Finding a crystal with a set volume per atom among crystals of space group P4/mmm that contain sulfur

We search 8 crystals of space group P4/mmm that contain sulfur for a volume per atom of 20.8 Å³, within 0.3 Å³, running revTPSS in VASP for one candidate at a time. The mean atomic masses of all candidates are available beforehand and listed here:

| candidate | mean atomic mass (u) |
|---|---|
| Ge2SeS | 64.1 |
| Hg4TeSe2S | 140.0 |
| Sn2TeS | 99.3 |
| PbSnS2 | 97.5 |
| Pb2TeS | 143.5 |
| Ge2TeS | 76.2 |
| Sn4Se3S | 93.0 |
| Li2BiSbS4 | 59.1 |

The choice is guided by earlier results for crystals of space group P4/mmm that contain sulfur, where a higher mean atomic mass mostly went along with a larger volume per atom. The first candidate is PbSnS2, with a volume per atom of 25.5 Å³. The last value is too high. A lower mean atomic mass points to Li2BiSbS4, at 59.1 u, which gives 20.7 Å³. The result is close enough to 20.8 Å³, so we have found the crystal we were after.